**Sifting through films that contain indium in pursuit of a given electron affinity**

We look for a crystal with an electron affinity of 4.32 eV, within 0.03 eV, among 10 films that contain indium, calculating one candidate after another with r2SCAN in GPAW 26.7.0. Each structure had first been relaxed with PBE, a separate method from that used for the calculations themselves. The band gap of every candidate is known from earlier calculations and is listed here.

| candidate | crystal structure | film | band gap (eV) |
|---|---|---|---|
| AlGa2In3As3P3(10-10) | P31m | 18.5 Å | 1.1 |
| AlIn4As5(010) | Cm | 4.3 Å | 1.9 |
| InCuTe2(110) | I-42d | 6.7 Å | 0.7 |
| CsInI2(10-10) | P-3m1 | 9.0 Å | 3.0 |
| In4SbAsP2(010) | Cm | 10.9 Å | 1.0 |
| InAs(110) | zinc blende | 8.7 Å | 1.1 |
| In2B2SbP3(11-20) | – | 7 Å, Sb at the surface | 0.6 |
| Al2Ga2InAs5(010) | Cm | 8.2 Å | 1.5 |
| In2SbP(110) | – | 8 Å, Sb at the surface | 0.9 |
| In3AsP2(100) | I-4m2 | 8.5 Å | 1.3 |

For films that contain indium, past results indicate that the band gap and the electron affinity tend to move in opposite directions. A larger band gap therefore points to a smaller electron affinity, which informs the next choice.

The first candidate is Al2Ga2InAs5(010), with an electron affinity of 3.94 eV. The last result is too low. Going to a smaller band gap means In4SbAsP2(010), with 1.0 eV, and its result is 4.12 eV. Too low, so we turn to a smaller band gap, choosing InCuTe2(110) (0.7 eV), which gives 4.31 eV. This crystal is the one the search set out to find.